For Sr2TiSnO6 (Fm-3m), the aim is a strain normal to the plane of 0.57 %, within 0.10 %. The question is what biaxial strain in the (001) plane gets there, and PBEsol calculations in VASP 6.6.1 answer it. The calculations can only be run at a fixed set of settings: -2, -1, +1 and +2 %.

Starting at -2 %, the calculation gives 1.28 %. It is well established that a crystal that is stretched in a plane usually gets thinner across it. Given that the current value is too high, +1 % is the natural next choice, and it yields -0.58 %. A linear estimate puts the target at about -0.9 %. With -1 % as the closest available setting, the calculation returns 0.62 %. This lands close enough to the target of 0.57 %, and the search stops there.

All the runs mentioned so far appear in the table below, listed in the order in which they were made.

| strain (%) | normal strain (%) |
|---|---|
| -2 | 1.28 |
| 1 | -0.58 |
| -1 | 0.62 |